## Effect of biaxial strain in the (001) plane on the mean nearest-neighbour distance of GaAlP2 (P-4m2)

Target: a mean nearest-neighbour distance of 2.3736 Å for GaAlP2 (P-4m2), within 0.0010 Å. Setting varied: biaxial strain in the (001) plane. Method: PBE in VASP. Values are available at -1, 0, +1 and +2 %. Other settings have no entries.

The search begins at 0 %, with a result of 2.3822 Å. The last value was too high. It is known that stretching a crystal usually moves its atoms apart. The next run therefore uses −1 %, and the result is 2.3739 Å. The result is within the tolerance, so no further run is needed.